**Finding the share of Ir replaced by Ag at which YIr (CsCl type) reaches a set lattice parameter a**

I want the share of Ir replaced by Ag at which YIr (CsCl type) has a lattice parameter a of 3.443 Å, to within 0.010 Å. The runs are PET-OMAD-S calculations in UPET. I can only run the calculations at 0, 33.3, 66.7 and 100 %.

The first setting I try is 0 %. Result: 3.383 Å. With the first run at an end of the range and its value too low, only settings on one side remain. I tried 33.3 % and got 3.437 Å. Done: 33.3 % gives 3.437 Å, close enough to 3.443 Å. Total: two runs.